Finding the shear strain between [010] and [001] that gives Ti2NiPdSi4 (Pm) the wanted mean nearest-neighbour distance

Using PBEsol in CP2K, we looked for the shear strain between [010] and [001] at which the mean nearest-neighbour distance of Ti2NiPdSi4 (Pm) comes to 2.394 Å, allowing a deviation of 0.004 Å. Calculations are available only at 0, +2.25, +4.5 and +6.75 %, so the answer is limited to these settings.

A first calculation at +2.25 % yields 2.382 Å. That falls short of the target. To learn which way to move, we ran a second calculation at 0 %, with a result of 2.401 Å. Between the neighbouring settings 0 % and +2.25 % the result crosses the target of 2.394 Å, but neither lies within the tolerance, so no available setting fits. Of the two, 0 % comes closest with 2.401 Å, and a linear estimate puts the target at about +0.8 %.